This section seeks the strain along [11-20] under uniaxial stress at which ZnS (wurtzite) attains a volume per atom of 19.625 Å³, to within 0.006 Å³, using Stillinger-Weber as implemented in LAMMPS 22 Jul 2025. Calculations are available only at -3.6, -2.4, -1.2 and 0 %, so the answer can be given only in terms of these settings.

Starting at 0 %, the first run returns 19.749 Å³. It is established that stretching a crystal usually gives it more volume. As the value found up to this point is too high, the search continued at -2.4 %, where the calculation gave 19.648 Å³.

The last step went in the right direction but not far enough, so the next run is made further on, at -3.6 %, giving 19.627 Å³. This lies within the tolerance of the target, and the search therefore ends here.